At which biaxial strain in the (001) plane does the band gap of ZnO (P4_2/mnm) equal 0.596 eV, within 0.009 eV? PBEsol calculations in the unnamed plane-wave code are used to answer this. Runs are available at 0, +1, +2 and +3 % and at no intermediate or further settings.

A first run at 0 % results in 0.703 eV. The first run used a setting at one end of the available range, and the result was too high. Only settings on one side are therefore left, and +2 % was run next. It gave 0.615 eV. The change was in the right direction but too small. Going further, to +3 %, gives 0.572 eV. The search ends without a setting that fits. Between +2 % and +3 %, two neighbouring settings, the result passes 0.596 eV, yet neither is close enough. The best is +2 % at 0.615 eV. Interpolating linearly gives about +2.4 % for the target.